Which of 9 crystals that contain tellurium has a maximum zone-centre phonon frequency without LO shift of 331.96 cm⁻¹, within 7.00 cm⁻¹? We calculate the maximum zone-centre phonon frequency without LO shift with PBE in VASP, one candidate at a time.

The table below lists the mean atomic mass of each candidate, which is already known.

| candidate | mean atomic mass (u) |
|---|---|
| NaBiTe2 (P4/mmm) | 121.8 |
| P2Te (P6_3/mmc) | 63.2 |
| LiInTe2 (P3m1) | 94.2 |
| CdHg2Te3 (C2) | 149.4 |
| Pb4TeSeS2 (P2/m) | 137.4 |
| Pb5Te4Se (C2/m) | 162.5 |
| ScAuTe2 (R3m) | 124.3 |
| Hg5Te2Se2S (R3m) | 144.8 |
| MgPbTeSe (R3m) | 109.5 |

In earlier results for crystals that contain tellurium, the mean atomic mass and the maximum zone-centre phonon frequency without LO shift mostly move in opposite directions, so a higher mean atomic mass points to a lower maximum zone-centre phonon frequency without LO shift. This guides the choice. The search starts with CdHg2Te3, which gives 171.59 cm⁻¹. Too low. The next choice is MgPbTeSe, with a lower mean atomic mass of 109.5 u, and it yields 192.84 cm⁻¹. The value falls short of the target, so we go to a lower mean atomic mass. For P2Te (mean atomic mass 63.2 u), the result is 472.07 cm⁻¹. Drawing a straight line through the previous two points, the target should be near a mean atomic mass of 86.4 u. The nearest remaining candidate is LiInTe2, at 94.2 u, which gives 336.14 cm⁻¹. The search ends here, as this crystal matches what we were looking for.